The question is which biaxial strain in the (001) plane brings the mean nearest-neighbour distance of BeNi (CsCl type) to 2.2526 Å, within 0.0010 Å. Calculations with PET-MAD-S 1.6 in UPET 0.3.1 answer it. Runs are possible only at -1.6, -0.8, 0, +0.8 and +1.6 %.

The first run, at 0 %, gives 2.2385 Å.

The value so far is too low. It is known that stretching a crystal usually moves its atoms apart. This points to +1.6 %. The run there gave 2.2532 Å. This meets the target of 2.2526 Å within the tolerance. The search stops after two runs.